Which of 16 crystals of space group R-3m has a volume per atom of 34.90 Å³, within 1.00 Å³? The volume per atom is calculated with SevenNet-0+D3(BJ) in SevenNet 0.13.0, one candidate at a time. Each candidate's mean atomic mass is known beforehand and shown in the table below.

| candidate | mean atomic mass (u) |
|---|---|
| InCuO2 | 53 |
| Cs2CdS2O6 | 49 |
| K2BrCl | 48 |
| Y2ScGaN4 | 44 |
| Cs2CdSe2O6 | 57 |
| CsKCl2 | 61 |
| Rb2Sn2O3 | 65 |
| Mg3ZnO4 | 25 |
| ZrGeO4 | 38 |
| CdCl2 | 61 |
| SrTl2O2 | 106 |
| KNa4AuSb2 | 71 |
| Cs2CdTe2O6 | 66 |
| SrCaF4 | 34 |
| ZnSiN2 | 30 |
| Cs2O | 94 |

Among crystals of space group R-3m, a higher mean atomic mass has mostly gone with a larger volume per atom in earlier results. The search uses this as a guide.

Starting with ZrGeO4, the volume per atom comes out as 10.18 Å³.

Cs2O follows, as its mean atomic mass of 94 u is higher and the last result was too low. The result is 35.03 Å³.

This is within the tolerance of the target, so this crystal is the one sought.